The question is at which strain along [001] under uniaxial stress the volume per atom of TiTaO4 (Cmmm) reaches 11.458 Å³, within 0.008 Å³. I answer it with PET-OMat-S calculations in UPET 0.3.1. My calculations are restricted to the settings -1.2, 0, +1.2 and +2.4 %, so I cannot evaluate any value in between.

The first run, at +1.2 %, gives 11.517 Å³. The result so far is too high. Since stretching a crystal usually gives it more volume, I move to 0 %, which gives 11.459 Å³. With this the target is met, and I close the search after two runs.